## Search over the strain along [111] under uniaxial stress for a target transverse strain of Li2CuSb (F-43m)

We searched for the strain along [111] under uniaxial stress that brought the transverse strain of Li2CuSb (F-43m) to 0.243 %, within 0.030 %, using PET-OMat-S calculations performed with UPET. The grid of settings comprised -2, -1, +1 and +2 % only.

The initial setting was -1 %, giving 0.134 %.
The run so far had given a value that was too low. The next setting, -2 %, was taken on the side indicated because a crystal that is stretched in one direction usually shrinks across it. It yielded 0.263 %.
This was within the tolerance, and the search ended.